The question was at which pressure the lattice parameter a of CoNi6Pd (R-3m) would be 3.93 Å, with a tolerance of 0.01 Å. It was answered by runs with PBEsol in VASP. The available settings were limited to 0, 5, 10 and 20 GPa, and no runs were made at other values.

Starting at 20 GPa, the calculation returned 3.87 Å. The result up to this point was too low. Because pressure usually shortens the lattice parameters, the setting was changed to 5 GPa. This gave 3.94 Å. The result lay within the tolerance around the target of 3.93 Å, so no further run was made.